The question is which biaxial strain in the (001) plane gives TiPtSi (Pnma) a density of 10.22 g/cm³, within a tolerance of 0.02 g/cm³. Each step is a calculation with PET-OMAD-S, carried out in UPET 0.3.1. Runs are available at -0.8, 0, +0.8 and +1.6 % and at no other settings.

Starting at 0 %, the calculation returns 10.32 g/cm³. So far the result is too high. Physics offers a guide here: stretching a crystal usually lowers its density. Following that hint, the next run uses +0.8 % and yields 10.22 g/cm³. That falls inside the tolerance, which brings the search to a close.